The task is to find the pressure at which the mean nearest-neighbour distance of W2Mo5 (C2/m) reaches 2.7201 Å, within 0.0010 Å. Calculations with MACE-MPA-0 in MACE 0.3.16 answer this. Calculations are available only at 0, 2.5, 5 and 7.5 GPa.

The starting point is 0 GPa. There the value is 2.7327 Å. A result that is too high calls for a change of setting. The change is chosen because pressure usually brings the atoms closer together. 2.5 GPa is taken next. It yields 2.7260 Å. The straight line through the last two points gives 4.7 GPa. The nearest possible setting is 5 GPa. There the value is 2.7197 Å. This value is close enough to the target. The search is complete.